Choosing the strain along [0001] under uniaxial stress that gives InP (wurtzite) a target mean nearest-neighbour distance

At which strain along [0001] under uniaxial stress does InP (wurtzite) reach a mean nearest-neighbour distance of 2.5431 Å, within 0.0010 Å? This is answered with Vashishta calculations in LAMMPS. Only the settings -1, 0, +1 and +2 % are available for calculation.

Starting at 0 %, the result is 2.5534 Å.

The search has so far given a value that is too high. We used the fact that stretching a crystal usually moves its atoms apart to choose the next setting. That setting is -1 %. The result is 2.5431 Å.

The target is met within the tolerance. The search ends with this run.